## Searching among films with (11-20) faces for a prescribed ionisation energy

This section follows a search among 13 films with (11-20) faces for an ionisation energy of 4.95 eV, within 0.06 eV, in which the candidates are calculated one at a time with PBE in VASP 6.6.1.

For each of the candidates, the band gap has been determined in previous calculations. The values are as follows.

```json
[
  {"candidate": "GaInN2(11-20)", "crystal structure": "R3m", "film": "6.8 Å", "band gap (eV)": 0.806},
  {"candidate": "MgHg2SeS2(11-20)", "crystal structure": "P3m1", "film": "4.3 Å", "band gap (eV)": 2.146},
  {"candidate": "Si6GeC(11-20)", "crystal structure": "P3m1", "film": "7.4 Å", "band gap (eV)": 0.525},
  {"candidate": "PdPtTe2(11-20)", "crystal structure": "R3m", "film": "4.0 Å", "band gap (eV)": 0.248},
  {"candidate": "Sc3AlN4(11-20)", "crystal structure": "R-3m", "film": "6.3 Å", "band gap (eV)": 1.162},
  {"candidate": "Ga3InSb4(11-20)", "crystal structure": "R3m", "film": "11.2 Å", "band gap (eV)": 0.445},
  {"candidate": "MgO(11-20)", "crystal structure": "P6_3/mmc", "film": "8.8 Å", "band gap (eV)": 2.995},
  {"candidate": "TiSiC2(11-20)", "crystal structure": "P6_3mc", "film": "8.1 Å", "band gap (eV)": 0.616},
  {"candidate": "Si2Sn(11-20)", "crystal structure": "P3m1", "film": "6.2 Å, H-capped", "band gap (eV)": 1.476},
  {"candidate": "CsRbICl(11-20)", "crystal structure": "R3m", "film": "5.1 Å", "band gap (eV)": 3.746},
  {"candidate": "MgZnO2(11-20)", "crystal structure": "P-6m2", "film": "8.8 Å", "band gap (eV)": 1.282},
  {"candidate": "Mg4Te3Se(11-20)", "crystal structure": "P3m1", "film": "11.3 Å", "band gap (eV)": 2.475},
  {"candidate": "AlIn4As2P3(11-20)", "crystal structure": "R3m", "film": "4.2 Å", "band gap (eV)": 1.805}
]
```

In earlier results for films with (11-20) faces, the band gap and the ionisation energy have mostly risen together, so that a larger band gap points to a higher ionisation energy. This serves as a guide for the search.

The first candidate is MgHg2SeS2(11-20), whose ionisation energy comes out as 5.93 eV.

Since the result exceeds the target, we turn to a smaller band gap and take Si6GeC(11-20), with 0.525 eV, which gives 4.95 eV.

With this value inside the tolerance, the crystal in question has been found.